The task is to find the strain along the line at right angles to a shortest lattice vector under uniaxial stress that gives GaS (single layer) a mean nearest-neighbour distance of 2.3633 Å, to within 0.0005 Å. The runs use PET-OMat-S in UPET. Calculations are available only at the following settings: -0.8, 0, +0.8 and +1.6 %.

The search begins at 0 %, with a result of 2.3609 Å.
The value so far is too low. Since stretching a crystal usually moves its atoms apart, the next run moves to +1.6 %, which gives 2.3634 Å.
This lies within the tolerance of the target, so the search ends after two runs.
Interpolating between the runs puts the exact value of 2.3633 Å at about +1.536 %.